Locating a prescribed density among crystals of space group P4mm

Among 11 crystals of space group P4mm, a crystal is sought whose density lies within 0.300 g/cm³ of 13.788 g/cm³. The density is obtained candidate by candidate from PBE calculations in CP2K.

The known values of mean atomic mass for the candidates are collected in the table below.

```
candidate  mean atomic mass (u)
Ca4AlBi                    66.0
NiPtRu2                   114.0
RbTi2PC                    44.8
CuBiO2                     76.1
AgBiO2                     87.2
LiZnAl                     33.1
CsTi2PC                    54.3
MnAlCoCu                   51.1
AuBiO2                    109.5
ZrPbS3                     78.9
WMoSe6                     94.2
```

Within crystals of space group P4mm, earlier results suggest that the density is mostly higher where the mean atomic mass is higher. The candidates are chosen with this in mind.

The first candidate is Ca4AlBi, whose density comes out as 3.225 g/cm³.

Because the result is too low, a candidate with a higher mean atomic mass followed, namely AuBiO2 with 109.5 u. The calculated value is 10.913 g/cm³.

The last result is too low, so a crystal with a higher mean atomic mass was taken next: NiPtRu2, with a mean atomic mass of 114.0 u. It gave 13.895 g/cm³.

The result matches the target of 13.788 g/cm³, so this is the crystal that was looked for.